## A target electron affinity among films that contain lithium

Here we have 12 films that contain lithium, and we want the one whose electron affinity is 3.908 eV, give or take 0.100 eV. The electron affinity of each candidate gets calculated with PBE in VASP, one after the other. Here is the band gap for every candidate, taken from earlier calculations:

```
candidate         crystal structure                    film  band gap (eV)
NaLiAl2S4(11-20)               P3m1                   9.6 Å           2.31
Li2IrReO6(11-20)                R-3                   5.1 Å           0.39
LiCuCl2(11-20)                 P3m1                   3.9 Å           2.50
LiNbS3(11-20)                   R3c                  12.6 Å           0.95
Li2TaNbO6(010)                 Amm2                  10.0 Å           2.98
LiNbO2(11-20)              P6_3/mmc                   7.3 Å           0.38
Na3Li3Bi2(11-20)              P-6m2                  13.0 Å           0.19
Li4BrCl3(11-20)                R-3m                   3.7 Å           4.94
Li2O(110)              antifluorite                  14.7 Å           3.45
Na3LiI4(10-10)                 R-3m                   5.2 Å           3.05
LiInSe2(010)                 Pna2_1                   4.3 Å           2.21
LiBeAs(100)                       –  9 Å, Li at the surface           1.08
```

Here is what guides the choice: among films that contain lithium, a larger band gap mostly goes with a smaller electron affinity, going by earlier results.

Starting with LiCuCl2(11-20), we get an electron affinity of 2.624 eV.

The result lies below the target. The next candidate therefore has a smaller band gap, namely LiNbS3(11-20) at 0.95 eV, and gives 5.147 eV.

From a straight line through the last two results, we'd want a band gap around 1.71 eV. That points to LiInSe2(010) (2.21 eV), with a result of 3.937 eV.

That matches 3.908 eV, so the search ends here after three runs.